This section looks for the share of Ni replaced by Cu that gives FeNi3 (Cmmm) a lattice parameter a of 4.929 Å, within 0.003 Å. All runs use PBEsol in VASP 6.6.1. Calculations are available only at 0, 4.17, 8.33 and 16.67 %.

The starting point is 0 %. There the value is 4.914 Å. The first run used an extreme setting. Its value was too low. Only settings on one side remain. The next run uses 8.33 %. It gives 4.939 Å. By a straight line through the last two results, the target lies at about 5.0 %. Of the available settings, 4.17 % is nearest. It yields 4.929 Å. The result matches the target of 4.929 Å within the tolerance. No further run is needed.